Which of 12 crystals of space group C2/m that contain sulfur has a density of 5.08 g/cm³, within 0.10 g/cm³? The candidates were calculated one at a time with r2SCAN in the unnamed plane-wave code to answer this. The following table gives the known mean atomic mass of each candidate.

| candidate | mean atomic mass (u) |
|---|---|
| AlWS4 | 57 |
| PbSbS2Br | 95 |
| Pb3Se2S | 135 |
| Na2Cu4S3 | 44 |
| TiMo2SnS8 | 51 |
| GaInS3 | 56 |
| CdSbS2Br | 76 |
| Cd3Se2S | 88 |
| Zn2Cd2SiGeS8 | 51 |
| Ca2Mg4Te3S3 | 55 |
| Al2GaCu3S6 | 42 |
| Mg5SeS4 | 33 |

For crystals of space group C2/m that contain sulfur, previous results indicate that the density is mostly higher when the mean atomic mass is higher, and the search made use of this.

The first candidate is Mg5SeS4, whose density comes out as 3.00 g/cm³.

The value is too low, which points to a crystal with a higher mean atomic mass, and CdSbS2Br, whose mean atomic mass is 76 u, yields 4.97 g/cm³.

The two most recent results, joined by a straight line, point to a mean atomic mass near 78 u, and Cd3Se2S, with 88 u the closest of those left, gives 6.60 g/cm³.

After three runs, the search closes without finding the crystal. The rule that guided it, applied to the values obtained, calls for a mean atomic mass from 76 u to 88 u, but no remaining candidate has a mean atomic mass in that range. The closest value came from CdSbS2Br, which gave 4.97 g/cm³.